This example shows how to search 12 crystals that contain arsenic for a bulk modulus of 65 GPa, to within 4 GPa, by calculating the bulk modulus of one candidate at a time with PBEsol in VASP. Earlier calculations give the mean nearest-neighbour distance for every candidate, as shown here.

```
candidate    structure  mean nearest-neighbour distance (Å)
Al6Sb2AsP3          C2                               2.4431
AlBAsN            Pmm2                               1.8157
Ca3AsI3          Pm-3m                               3.0734
Al3CuAs2Se2      P-4m2                               2.4245
Al3B2As3P2        Imm2                               2.2219
Sc2AsPO8         I-4m2                               1.7130
Al6AsN5           P31m                               1.9396
BaBiAsO6          P312                               1.9871
AlGa2As3         I-4m2                               2.4550
Al4Ga2SbAs5       P3m1                               2.4783
Ga3SbAsP            Cm                               2.4213
Co2SbAsSe2        P2_1                               2.3820
```

A helpful pattern from earlier results on crystals that contain arsenic is that a larger mean nearest-neighbour distance usually comes with a lower bulk modulus. We follow it when choosing.

The first candidate is Al6Sb2AsP3. Its bulk modulus comes out as 71 GPa. Too high. Following the rule of thumb, we move to a larger mean nearest-neighbour distance and try Al4Ga2SbAs5 (2.4783 Å), which gives 66 GPa. That falls within the tolerance, so the search among the crystals is complete.